**Tuning the volume per atom of Sb3AsSe3 (R3m) by strain along [1-100] under uniaxial stress**

Using LDA in VASP, we looked for the strain along [1-100] under uniaxial stress at which the volume per atom of Sb3AsSe3 (R3m) comes to 27.62 Å³, allowing a deviation of 0.04 Å³. The available runs are restricted to -2.4, -1.2, 0, +1.2 and +2.4 %, and intermediate settings were not computed.

We started at 0 %, which gives 27.79 Å³.

Given that stretching a crystal usually gives it more volume, a value that is too high points toward -1.2 %, and the run there gave 27.62 Å³. This lies within the tolerance around the target of 27.62 Å³, so the search ends after two runs.